Calculations with SevenNet-l3i5 in SevenNet 0.13.0 are used to search 11 crystals of space group Cmmm for one whose Debye temperature comes to 620.3 K, allowing a deviation of 10.0 K, with one candidate calculated at a time.

The table below gives the volume per atom of the candidates, taken from earlier calculations.

```
candidate    volume per atom (Å³)
TaMo                        17.00
Al8Ni5Cu2Ir                 12.57
Ba2SrSn3O9                  14.42
Ta3NbC4                     11.30
Al2CuIr                     16.35
Zn2SeO                      18.20
Mg3ZnF8                     11.53
ZrSiO4                      10.66
ZrGeO4                      11.54
Na7InO4                     17.46
TiTeO4                      12.39
```

Previous results for crystals of space group Cmmm suggest an opposing trend: where the volume per atom is larger, the Debye temperature is mostly lower, and the search draws on this.

The first candidate is Al2CuIr, and its Debye temperature is calculated to be 342.0 K. Because the value is below the target, ZrGeO4 is tried next, since its volume per atom of 11.54 Å³ is smaller. It returns 624.3 K. The search concludes with ZrGeO4, which reaches 624.3 K and so meets the target of 620.3 K after two runs.